This section searches for the biaxial strain in the (001) plane that gives CeSb (rock salt) a maximum atomic spin moment of 0.76 μB, within 0.01 μB, using PBEsol in FLEUR. The available settings are -2, -1, 0, +1 and +2 %. Calculations at any other setting cannot be requested.

The first run, at 0 %, gives 0.70 μB. Since the result is too low and a single point says nothing about the direction, we add a run at +2 %, which gives 0.76 μB. With that, the target is reached within the tolerance and the workflow stops.